Screening crystals that contain carbon for a specified refractive index at 589 nm with excitons

Calculations with G0W0+BSE in VASP are used to find, among 11 crystals that contain carbon, one whose refractive index at 589 nm with excitons equals 2.77 within 0.05. One candidate is calculated at a time. The crystal structures were relaxed beforehand with HSE06.

Listed below is the mean atomic mass of each candidate, which is known beforehand.

<table>
<tr><th>candidate</th><th>structure</th><th>mean atomic mass (u)</th></tr>
<tr><td>ZnCN2</td><td>R-3m</td><td>26.35</td></tr>
<tr><td>Li2CO3</td><td>P6_3/mmc</td><td>12.31</td></tr>
<tr><td>GeSiC2</td><td>P-4m2</td><td>31.18</td></tr>
<tr><td>MgZnC2N4</td><td>P2/m</td><td>21.22</td></tr>
<tr><td>NaLiCO3</td><td>P6_3/mmc</td><td>14.99</td></tr>
<tr><td>GeC</td><td>zinc blende</td><td>42.32</td></tr>
<tr><td>Mg3ZnC4N8</td><td>R-3m</td><td>18.65</td></tr>
<tr><td>SiC</td><td>P3m1</td><td>20.05</td></tr>
<tr><td>SiC</td><td>P6_3mc</td><td>20.05</td></tr>
<tr><td>MgZn3C4N8</td><td>R-3m</td><td>23.78</td></tr>
<tr><td>SiC</td><td>zinc blende</td><td>20.05</td></tr>
</table>

Earlier results for crystals that contain carbon show that those with a higher mean atomic mass mostly have a higher refractive index at 589 nm with excitons. This guides the choice of the next candidate. Calculated first, SiC (P3m1) has a refractive index at 589 nm with excitons of 2.65. This result is too low. A crystal with a higher mean atomic mass is therefore next. This is MgZn3C4N8, with a mean atomic mass of 23.78 u. It gives 2.02. The result for MgZn3C4N8 moved away from the target, contrary to the rule of thumb. The mean atomic mass therefore does not determine the outcome alone. Since the result is below target, GeSiC2 is chosen for its higher mean atomic mass of 31.18 u. It gives 2.78. As the result falls within the tolerance, this crystal is the one the search was for.